We look for the biaxial strain in the (0001) plane that gives ZrS2 (CdI2 type) a band gap of 1.548 eV, within 0.007 eV, using G0W0@LDA calculations in ABINIT. Before these calculations, the structures had been relaxed with another method, PBE+D3(BJ). Keep in mind that calculations are possible at 0, +0.5, +1 and +1.5 % only.

At +1.5 %, the first run gives 1.605 eV. Since the starting setting was an extreme one and its result came out too high, the search can only move in one direction. Trying +1 % gives 1.569 eV. A straight line through the last two runs reaches the target at about +0.71 %. The nearest available setting is +0.5 %, which gives 1.533 eV. No setting meets the tolerance. The target of 1.548 eV lies between the results for +0.5 % and +1 %, two neighbouring settings, but neither is close enough. The closer one is +0.5 %, with 1.533 eV. A straight line between the two results reaches 1.548 eV at about +0.71 %.

The table below lists every run described above, in the order in which they were made.

| strain (%) | band gap (eV) |
|---|---|
| 1.5 | 1.605 |
| 1 | 1.569 |
| 0.5 | 1.533 |